# Tuning the density of Cd6Te2SeS3 (P3m1) by biaxial strain in the (0001) plane

Calculations with PET-MAD-S 1.6, run in UPET, were set up to find the biaxial strain in the (0001) plane at which the density of Cd6Te2SeS3 (P3m1) reached 5.12 g/cm³, give or take 0.01 g/cm³. Only a fixed set of settings was available for the simulations: 0, +1.5, +3 and +4.5 %.

A first calculation at +4.5 % yielded 5.05 g/cm³.

The value so far was too low. Since stretching a crystal usually lowers its density, the next run used +3 %, which gave 5.12 g/cm³.

That settled it. The result lay within the tolerance, and two runs had been enough.